Searching crystals of space group P-3m1 that contain arsenic for a given band gap

This section searches 9 crystals of space group P-3m1 that contain arsenic for a band gap of 0.95 eV, with a tolerance of 0.05 eV. We compute the band gap of one candidate after another with G0W0@PBE in VASP. The crystal structures used here come from an earlier relaxation with PBEsol.

We know the mean atomic mass of all candidates in advance, as the table below shows.

| candidate | mean atomic mass (u) |
|---|---|
| BaMg2As2 | 67.2 |
| CaMg2As2 | 47.7 |
| SrMg2As2 | 57.2 |
| CaZn2As2 | 64.1 |
| CaBe2As2 | 41.6 |
| Mg3As2 | 44.6 |
| CaCd2As2 | 82.9 |
| SrZn2As2 | 73.6 |
| SrCd2As2 | 92.5 |

The choice of the next candidate follows a trend seen in earlier results for crystals of space group P-3m1 that contain arsenic: a higher mean atomic mass mostly comes with a smaller band gap. For CaZn2As2, our first candidate, the calculation yields 1.08 eV. The value lies above the target. We therefore choose BaMg2As2, with a higher mean atomic mass of 67.2 u, and obtain 1.68 eV. The rule of thumb fails for BaMg2As2, whose result lies further from the target. The mean atomic mass therefore does not determine everything, and we carry on. Since the result exceeds the target, the next candidate has a higher mean atomic mass. We take CaCd2As2 (82.9 u) and find 0.81 eV. Too low a value calls for a lower mean atomic mass. With 73.6 u, SrZn2As2 fits, and its calculation yields 0.92 eV. This is the crystal the search looks for, and the search ends after four runs.